### A search among crystals that contain hafnium for a prescribed volume per atom

The aim is to identify, from 12 crystals that contain hafnium, a crystal whose volume per atom equals 10.416 Å³ with a tolerance of 0.200 Å³. Candidates are calculated one after another with LDA in VASP 6.6.1. The mean atomic mass, already known for every candidate, is listed below.

| candidate | structure | mean atomic mass (u) |
|---|---|---|
| HfTiCN | P4/mmm | 63 |
| Ba2HfO4 | I4/mmm | 74 |
| HfV2WO8 | Cmmm | 49 |
| HfZn6W | P4/mmm | 94 |
| HfNbC2 | R-3m | 74 |
| Zr2HfC2N | P3m1 | 66 |
| HfWO4 | I-4m2 | 71 |
| Hf2Al3Pd | R-3m | 91 |
| Sr2HfFeO6 | Fm-3m | 51 |
| ZrHf2SiO8 | Pmm2 | 50 |
| HfSnN2 | Ima2 | 81 |
| HfTeS | P3m1 | 113 |

The choice of candidates is guided by the observation, from earlier results for crystals that contain hafnium, that a higher mean atomic mass tends to coincide with a larger volume per atom.

The search starts with HfSnN2, yielding 16.175 Å³. As this exceeds the target, a crystal with a lower mean atomic mass is chosen next: Sr2HfFeO6, with 51 u, which gives 11.601 Å³. Since the result lies above the target, the next candidate should have a lower mean atomic mass. The choice is HfV2WO8 (49 u), giving 10.583 Å³. Agreement with 10.416 Å³ is achieved within the tolerance, identifying this crystal as the one sought.